The search looked for a mean nearest-neighbour distance of 2.765 Å, within 0.020 Å, among 14 crystals that contain cadmium. Each candidate was calculated in turn in UPET 0.3.1 at the PET-MAD-S 1.6 level.

The candidates are listed below with their known mean atomic mass.

\begin{tabular}{lr}
\hline
candidate & mean atomic mass (u) \\
\hline
MgZnCdHgSe4 (Aem2) & 89.82 \\
Cd4SiSnO8 (I-4) & 51.74 \\
MgCdSe2 (P-6m2) & 73.66 \\
Cd3HgTe3Se (R3m) & 124.95 \\
Cd2TeS (P3m1) & 96.12 \\
CdHg4S5 (R3m) & 107.51 \\
ScCd (CsCl type) & 78.68 \\
Mg5Cd3S8 (P3m1) & 44.70 \\
Mg2Zn3Cd2HgTe8 (Cm) & 105.69 \\
ZnCd3Se4 (Pm) & 89.81 \\
CdRh2Sn (Heusler) & 109.23 \\
Cd6Te2Se3S (C2/m) & 99.89 \\
SrCdF4 (P4/mmm) & 46.00 \\
TiTl2CdTe4 (I-42m) & 134.93 \\
\hline
\end{tabular}

For crystals that contain cadmium, earlier results indicated that the mean nearest-neighbour distance was mostly larger where the mean atomic mass was higher. This rule guided the search. For the first candidate, Mg5Cd3S8, the result was 2.471 Å. To raise the value, MgCdSe2 was calculated next, its mean atomic mass being 73.66 u and thus higher. The result was 2.634 Å. Drawing a straight line through the previous two results pointed to a mean atomic mass of about 96.93 u. Among those left, Cd2TeS (96.12 u) was closest. Its result was 2.620 Å. Against expectation, Cd2TeS moved the result away from the target, showing that the mean atomic mass did not settle the matter. To raise the value, CdRh2Sn was calculated next, its mean atomic mass being 109.23 u and thus higher. The result was 2.776 Å. The crystal therefore met the requirement, and the search stopped here.